At which pressure does SO2 (Aea2) have a lattice parameter a of 5.730 Å, to within 0.020 Å? Calculations with HSE06+D3 in VASP 6.6.1 are used to answer this. For now, the runs are limited to the settings 0, 1, 2 and 3 GPa.

At 0 GPa, the first result is 6.099 Å. So far the result is too high. It is known that pressure usually shortens the lattice parameters. Following this, the search moves to 1 GPa and obtains 5.921 Å. A straight line through the last two runs reaches the target at about 2.1 GPa. The nearest available setting is 2 GPa, which gives 5.804 Å. Next, 3 GPa is chosen as the setting nearest to 2.6 GPa, where a straight line through the last two runs meets the target. It gives 5.717 Å. Here the result falls within the tolerance around the target 5.730 Å, and the search ends.